Our aim was to tune the biaxial strain in the (001) plane until the strain normal to the plane of LiScCoH5 (P4/nmm) came within 0.200 % of -1.067 %. All runs were done in UPET with PET-OMat-S. The runs were limited to -3, -1.5, +1.5 and +3 %, so no other settings were available to us.

At +3 %, the result is -1.612 %.

Since a crystal that is stretched in a plane usually gets thinner across it and our value was too low, it made sense to try +1.5 % next. That run gave -0.953 %.

This meets the target of -1.067 % within the tolerance, which ends the search.

An interpolation between the runs puts the exact value of -1.067 % at about +1.76 %.